Screening crystals that contain aluminium for a target formation energy

This search covers 9 crystals that contain aluminium. It seeks a formation energy of −0.907 eV/atom (tolerance 0.040 eV/atom) and calculates it with LDA in VASP for one candidate at a time.

Earlier calculations give the following volume per atom for the candidates.

| candidate | volume per atom (Å³) |
|---|---|
| AlSbAsP (R3m) | 26.0 |
| AlPd3 (Cu3Au type) | 13.9 |
| Al2In10Sb10AsP (P1) | 31.5 |
| Al4SbAs2P (P3m1) | 23.3 |
| AlIn3P4 (Cm) | 23.5 |
| Mg5Al3 (C2) | 19.4 |
| ScZnAlO4 (Imma) | 10.3 |
| Ti6AlSiC4 (P-6m2) | 11.8 |
| ZnAlInS4 (I-4) | 21.0 |

Earlier results for crystals that contain aluminium show that those with a larger volume per atom mostly have a higher formation energy. This guides the choice here. The first candidate is AlIn3P4. Its formation energy comes out at −0.297 eV/atom. Too high. Next comes Mg5Al3, with a smaller volume per atom of 19.4 Å³, giving 0.023 eV/atom. Against the rule of thumb, Mg5Al3 moved the result away from the target, so volume per atom alone does not decide. The search continues. Since the value lies above the target, Ti6AlSiC4 follows, with its smaller volume per atom of 11.8 Å³. It yields −0.893 eV/atom. The match to −0.907 eV/atom identifies this crystal as the one sought. Three runs were made in all.